Using PBE+D3(BJ) in VASP, we look for the biaxial strain in the (010) plane that brings the volume per atom of TeSe5 (C2) to 24.880 Å³, within 0.080 Å³. The runs are restricted to -3, -1.5, 0, +1.5 and +3 %. No other settings can be used.

A first calculation at 0 % yields 25.635 Å³.

So far the result is too high, and we know that stretching a crystal usually gives it more volume. That points to -3 % as the next setting. It gives 24.927 Å³.

That is close enough to the target of 24.880 Å³, and the search stops after two runs.